We want to find the strain along [110] under uniaxial stress that brings the band gap of AlSb (zinc blende) to 1.64 eV, give or take 0.01 eV, using HSE06 in VASP. All calculations start from structures relaxed earlier with PBEsol. Runs can be done at -2.4, -1.6, -0.8 and 0 %, but not at any setting in between or beyond.

Our starting point is -1.6 %, which gives 1.72 eV. We are above the target, and with only one run we cannot say which way to go. Trying -0.8 % gives 1.79 eV. From a straight line through the two latest results, the target should be reached at about -2.51 %. Running at -2.4 %, the nearest option, gives 1.64 eV. This lies within the tolerance, and we stop here after three runs.

The following table gathers the runs above, listed in the sequence in which they were performed.

```
strain (%),band gap (eV)
-1.6,1.72
-0.8,1.79
-2.4,1.64
```